Finding among crystals of three elements a crystal with a target Young's modulus

We searched among 10 crystals of three elements for one with a Young's modulus of 92.39 GPa, within 4.00 GPa, calculating the Young's modulus of one candidate at a time with SevenNet-0 in SevenNet. From earlier calculations, the volume per atom was available for all candidates, as shown here.

```
candidate,volume per atom (Å³)
ZnGeAs2 (R3m),23.745
Fe2Co3Pd3 (R-3m),13.050
Sc2AlN3 (C2/m),10.566
ZrTaSi4 (C2/m),15.869
AlCuPd2 (Pmma),14.022
Cd2TeSe (R3m),33.130
AlGaAu (half-Heusler),19.150
LiPd2Bi (Pm-3m),17.648
Fe3Co2Ni7 (P-4m2),11.067
NaInF4 (R-3m),13.386
```

Among crystals of three elements, earlier results showed that the Young's modulus was mostly lower where the volume per atom was larger. The search followed this trend.

A first run was made for AlCuPd2, giving 78.05 GPa.

The last value fell short of the target, so Fe2Co3Pd3, with its smaller volume per atom of 13.050 Å³, was calculated next, giving 93.14 GPa.

This crystal fell within the tolerance, so the search was complete after two runs.